## Searching crystals of space group I2_12_12_1 for a target density

Among 9 crystals of space group I2_12_12_1, which reaches a density of 4.76 g/cm³ to within 0.07 g/cm³? Calculations with SIESTA at the LDA level, one crystal at a time, decide it. Known values of the mean atomic mass for the candidates:

```
candidate  mean atomic mass (u)
InAgTeSe                 107.32
ZnPbSbAs                 117.32
ZnSnSbAs                  95.19
ZnSnAsP                   72.50
ZnGeAsP                   60.98
ZnPbAsP                   94.62
In4As3P                   89.38
ZnSiSbAs                  72.54
ZnSiAsP                   49.84
```

Among crystals of space group I2_12_12_1, a higher mean atomic mass has mostly gone with a higher density in earlier results. The choice follows this. The search begins with ZnSnSbAs, at 5.77 g/cm³. Above the target, hence ZnSnAsP next, whose mean atomic mass of 72.50 u is lower. Result: 5.13 g/cm³. A linear estimate from the last two results points to a mean atomic mass near 59.38 u, so we take ZnGeAsP (60.98 u), the nearest remaining, and get 4.84 g/cm³. By a straight line through the last two results, the target lies at a mean atomic mass of about 57.80 u. The closest remaining crystal, ZnSiAsP (49.84 u), gives 4.18 g/cm³. The search ends without a match. The results so far and the search rule put the wanted mean atomic mass between 49.84 u and 60.98 u, and no untried candidate falls in that range. The closest result was that of ZnGeAsP, at 4.84 g/cm³.